# Tuning the change in volume per atom of Si4GeC3 (Pmm2) by pressure

At which pressure does the change in volume per atom of Si4GeC3 (Pmm2) reach -6.2 %, within 0.4 %? Calculations with rev-vdW-DF2 in VASP 6.6.1 answer the question. Calculations are available only at 2, 4, 6 and 8 GPa.

At 4 GPa, the first calculation gives -5.0 %. Too high so far. A second run at 2 GPa is needed to see which way to go, and it gives -2.8 %. On a straight line through the last two runs, the target falls at roughly 5.1 GPa. The next run is therefore at 6 GPa, which gives -6.9 %. Since 4 GPa and 6 GPa are neighbouring settings whose results bracket the target of -6.2 %, and neither is within the tolerance, no setting fits. The best available is 6 GPa, giving -6.9 %. Joining the two results by a straight line suggests about 5.3 GPa.